The aim is to find the pressure at which the lattice parameter c of Sc2SiGeO7 (Cm) comes to 4.8831 Å, within 0.0050 Å. Calculations with rigid-ion Morse in LAMMPS 22 Jul 2025 are used for this. The available settings are limited to 0, 4, 8 and 12 GPa, and no runs can be made at other values.

The first run, at 0 GPa, gives 4.9491 Å.

The value obtained is too high. Physically, pressure usually shortens the lattice parameters. The search accordingly proceeds to 4 GPa, with a result of 4.9137 Å.

By a linear estimate from the last two runs, the target lies near 7.5 GPa. The closest available setting, 8 GPa, gives 4.8821 Å.

The target is 4.8831 Å, and this result falls within the tolerance. The search ends after three runs.

The runs described above are tabulated here in chronological order.

```
pressure (GPa)   c (Å)
0               4.9491
4               4.9137
8               4.8821
```